## A crystal with a set maximum zone-centre phonon frequency without LO shift, sought among crystals of the NiAs type

Sought: which of 10 crystals of the NiAs type has a maximum zone-centre phonon frequency without LO shift of 194 cm⁻¹, within 10 cm⁻¹. The maximum zone-centre phonon frequency without LO shift is calculated with PET-OMAD-S in UPET, one candidate at a time. Earlier calculations give the following values of volume per atom for the candidates.

| candidate | volume per atom (Å³) |
|---|---|
| PdGe | 16.5 |
| SiGe | 17.6 |
| CoAs | 13.3 |
| BaO | 20.1 |
| CuSn | 18.2 |
| AgSn | 22.5 |
| PtBi | 22.6 |
| NbCu | 16.1 |
| AuSn | 22.5 |
| MoP | 14.1 |

Earlier results for crystals of the NiAs type show that those with a larger volume per atom mostly have a lower maximum zone-centre phonon frequency without LO shift. This was used to guide the choice. First candidate: CuSn. Result: 232 cm⁻¹. Since the last value exceeds the target, a candidate with a larger volume per atom is chosen. AgSn (22.5 Å³) gives 189 cm⁻¹. This crystal meets the target. The search was completed in two runs.